InSb (Immm): biaxial strain in the (100) plane required for a target density

Calculations with PBEsol in GPAW serve to find the biaxial strain in the (100) plane at which the density of InSb (Immm) equals 7.489 g/cm³ within 0.006 g/cm³. No settings other than -1.5, -1, -0.5 and 0 % were accessible to the calculations.

A first calculation at 0 % gives 7.437 g/cm³. The result is too low, and because stretching a crystal usually lowers its density, the search moves to -0.5 %, where the value is 7.492 g/cm³.

With this value inside the tolerance, no further runs are needed. An interpolation between the runs places exactly 7.489 g/cm³ at about -0.473 %.